Question: at which biaxial strain in its plane does the mean nearest-neighbour distance of Sb2Te2Se (single layer) reach 2.916 Å, within 0.001 Å? Calculations with LDA in GPAW 26.7.0 answer it. Runs are possible only at -0.8, 0, +0.8 and +1.6 %.

At 0 %, the first result is 2.909 Å.

The current result is too low. It is known that stretching a crystal usually moves its atoms apart. This points to +0.8 %, which gives 2.916 Å.

This meets the target of 2.916 Å within the tolerance, and the search stops.